For Na2O (antifluorite), the share of O replaced by S was sought at which the bulk modulus equals 29.68 GPa to within 0.80 GPa, using VASP 6.6.1 with PBE. Of all conceivable settings, runs are possible only at 0, 25, 75 and 100 %.

The first setting tested was 100 %, giving 28.29 GPa.

A value that was too low was obtained with the first run, which used an extreme setting. Settings on one side only are left to be tried. 75 % was run next and yielded 30.18 GPa. With this result inside the tolerance, the search was concluded after two runs.